I have 12 crystals of space group P2_1/m to choose from and want one with a transverse speed of sound of 6.14 km/s, within 0.09 km/s. The transverse speed of sound is calculated with PET-OMAD-S in UPET 0.3.1, candidate by candidate. From earlier calculations I already know the mean nearest-neighbour distance of each candidate:

| candidate | mean nearest-neighbour distance (Å) |
|---|---|
| YInN2 | 2.3250 |
| InBiS2 | 2.6376 |
| Al2AsP | 2.3723 |
| ZrHfIn2 | 2.8422 |
| Si2CN4 | 1.5757 |
| NbMo | 2.7395 |
| Zr2SiGe | 2.6290 |
| ScGaInN3 | 2.1800 |
| Hf3CN2 | 2.2452 |
| Zr2TaNbN4 | 2.2036 |
| Cu2AgSn | 2.6377 |
| Nb4CN | 2.1632 |

For crystals of space group P2_1/m, earlier results suggest that the transverse speed of sound is mostly lower where the mean nearest-neighbour distance is larger. I let this guide the search. I start with NbMo, whose transverse speed of sound comes out as 2.49 km/s. The value falls short of the target, so I move to Si2CN4, whose mean nearest-neighbour distance of 1.5757 Å is smaller. The calculation gives 6.18 km/s. So this is the crystal the search was after, and I stop here.